# Screening crystals that contain aluminium by band gap

Calculations with PBE in VASP are used, one candidate at a time, to find which of 13 crystals that contain aluminium reaches a band gap of 0.89 eV, allowing 0.10 eV. For each candidate the mean nearest-neighbour distance is already known from earlier calculations, and these values are collected in the following table.

| candidate | structure | mean nearest-neighbour distance (Å) |
|---|---|---|
| Al2Cu2TeSe3 | C2 | 2.46 |
| Al2RuB6 | R-3m | 1.95 |
| LaSc2AlO6 | R32 | 1.97 |
| Ti4Al7Co | Imm2 | 2.72 |
| AlBi3O6 | R3 | 2.08 |
| CaZrAl2O6 | R32 | 1.95 |
| AlGa3In3Sb7 | R3m | 2.73 |
| Al3In2N5 | R-3m | 2.13 |
| Al12SbAsP10 | Amm2 | 2.40 |
| Al3Cu3Pt2 | P-6m2 | 2.50 |
| Y2ScAl3N6 | C2/m | 2.15 |
| ScAl2BN4 | P3m1 | 1.80 |
| Al3InCu2 | Fmm2 | 2.60 |

Earlier results for crystals that contain aluminium show that those with a larger mean nearest-neighbour distance mostly have a smaller band gap, and this guides the choice of candidates.

First to be calculated is CaZrAl2O6, which comes out at 3.68 eV. To bring the result down, a crystal with a larger mean nearest-neighbour distance is needed, and Al3Cu3Pt2, with a mean nearest-neighbour distance of 2.50 Å, gives 0.00 eV. By a linear estimate from the last two results, the target corresponds to a mean nearest-neighbour distance near 2.37 Å. The closest remaining candidate is Al12SbAsP10 (2.40 Å), which yields 0.91 eV. The value is close enough to the target of 0.89 eV, so the search ends with this crystal.